Calculations with PET-OMAD-S+D3(BJ) in UPET are used to find at which biaxial strain in the (001) plane the strain normal to the plane of GaP (zinc blende) equals −0.573 %, within 0.100 %. Calculations are available only at -1, -0.5, +0.5 and +1 %.

A first run at −1 % yields 0.990 %. The value found up to this point is too high. A crystal that is stretched in a plane usually gets thinner across it, so the search moves to −0.5 %, where the result is 0.481 %. On a straight line through the last two runs, the target falls at roughly +0.54 %. The next run is therefore at +0.5 %, which gives −0.550 %. With −0.550 % at +0.5 %, the target is met. The search needed three runs.